## Search for the pressure at which ReWSe4 (P-6m2) reaches a target lattice parameter c

It is to be determined at which pressure the lattice parameter c of ReWSe4 (P-6m2) reaches 12.40 Å, within 0.01 Å. This is answered by calculations with PBE+D3(BJ) in VASP 6.6.1. Runs are possible at the following settings only: 0, 1, 2 and 3 GPa.

The first run is made at 2 GPa and gives 12.49 Å.

So far the result is too high. It is known that pressure usually shortens the lattice parameters. The search is therefore moved to 3 GPa, and 12.41 Å is obtained.

With this result inside the tolerance, the search is complete after two runs.